Finding a crystal with the right Young's modulus among crystals of four elements

Here we search 12 crystals of four elements for one with a Young's modulus of 73 GPa, with a tolerance of 9 GPa. Each step is a PET-OMat-S calculation in UPET for a single candidate.

The table below lists the mean nearest-neighbour distance of each candidate, taken from earlier calculations.

| candidate | mean nearest-neighbour distance (Å) |
|---|---|
| CsGeI2Cl (Pmmm) | 3.09 |
| HfCo6Si3Ge3 (P-6m2) | 2.39 |
| Fe2Co3Ni2Pt (Fmm2) | 2.51 |
| Ta4Al3Co8Ag (I4/mmm) | 2.52 |
| Li2TiCoAs2 (P-4m2) | 2.56 |
| CuAgPtSn (F-43m) | 2.79 |
| NiPd3SiGe3 (Pm) | 2.45 |
| Zn2AlAuTe4 (I-42m) | 2.68 |
| Al2CuPSe2 (I-4m2) | 2.40 |
| ScAl2GaN4 (P4/mmm) | 2.05 |
| TiAl2GaAs4 (P-4m2) | 2.49 |
| TaNb2AsP2 (Cm) | 2.56 |

Among crystals of four elements, earlier results show that the Young's modulus is mostly lower when the mean nearest-neighbour distance is larger. This guides our choice of candidate.

To begin, we take NiPd3SiGe3, which gives 121 GPa. Too high. The next candidate should have a larger mean nearest-neighbour distance, so we take Li2TiCoAs2, at 2.56 Å, and get 74 GPa. We are now close enough to the target of 73 GPa, and this crystal is the one we wanted.